## Searching films that contain tantalum for a given electron affinity

Among 9 films that contain tantalum, I searched for an electron affinity of 3.211 eV within 0.040 eV, running PBE0@PBE in GPAW for one candidate at a time. Before these calculations, all crystal structures were relaxed with PBE.

Known band gaps from earlier calculations, per candidate:

| candidate | crystal structure | film | band gap (eV) |
|---|---|---|---|
| TaAlO4(110) | C2/m | 10.9 Å | 6.391 |
| TaNO(001) | P2_1/c | 10.3 Å | 3.813 |
| TaNbO5(010) | Cm | 9.6 Å | 4.797 |
| LiTaO3(11-20) | R3c | 10.4 Å | 5.973 |
| YTaO4(010) | P2/c | 16.6 Å | 6.733 |
| TaGaC2(11-20) | R3m | 5.2 Å | 1.431 |
| Ta2O5(010) | Cmmm | 6.6 Å | 4.407 |
| Ta3N5(001) | Cmcm | 10.3 Å | 3.027 |
| Na2TaNbO6(11-20) | R-3 | 11.1 Å | 5.371 |

Previous results for films that contain tantalum say that a larger band gap mostly means a smaller electron affinity, at least within this group. The search relies on that. Starting with Ta3N5(001), the electron affinity comes out as 2.816 eV. Since the value is too low, a smaller band gap is needed. TaGaC2(11-20), with 1.431 eV, gives 3.211 eV. That is close enough to 3.211 eV to be within the tolerance, so this crystal is the one sought.